**Target volume per atom of LaC2 (I4/mmm): search over pressure**

Which pressure gives LaC2 (I4/mmm) a volume per atom of 15.44 Å³, within 0.06 Å³? This is determined with LDA in Quantum ESPRESSO. Runs are possible only at the following settings: 0, 2.5, 5, 7.5 and 10 GPa.

The search starts at 0 GPa, with a result of 16.13 Å³.

So far the result is too high, and because pressure lowers the volume per atom, the search moves to 5 GPa: 15.45 Å³.

That is close enough to the target, so the search stops here.